## Search for the biaxial strain in the (11-20) plane that gives GaN (wurtzite) a target maximum zone-centre phonon frequency without LO shift

The biaxial strain in the (11-20) plane is to be found at which GaN (wurtzite) has a maximum zone-centre phonon frequency without LO shift of 650.8 cm⁻¹, within 4.0 cm⁻¹. Calculations are done with MACE-MPA-0+D3(BJ) in MACE 0.3.16. No settings other than -3, -1.5, 0, +1.5 and +3 % are available for runs.

A first run at 0 % gives 670.5 cm⁻¹.

This is too high. With one run, the direction is not yet known, so a second run is made at −1.5 %, giving 692.8 cm⁻¹.

The last two runs, joined by a straight line, point to about +1.3 %. At +1.5 %, the nearest available, 648.2 cm⁻¹ is obtained.

With this, the target of 650.8 cm⁻¹ is matched within the tolerance. The search ends here.